We want the mean nearest-neighbour distance of Na3Li2F5 (R-3m) to come to 2.178 Å, give or take 0.001 Å, and we look for the strain along [0001] under uniaxial stress that does this. Each run is a PET-MAD-S 1.6 calculation in UPET. Keep in mind that runs are possible only at 0, +1.5, +3 and +4.5 %.

Our first calculation is at 0 %. It gives 2.161 Å. So far the result is too low. We know that stretching a crystal usually moves its atoms apart, and this tells us which side to move to. The next setting is +1.5 %, and it gives 2.166 Å.

A straight line through the last two runs reaches the target at about +5.1 %. The nearest setting available is +4.5 %, and it gives 2.178 Å. This matches the target of 2.178 Å within the tolerance, so the search stops after three runs.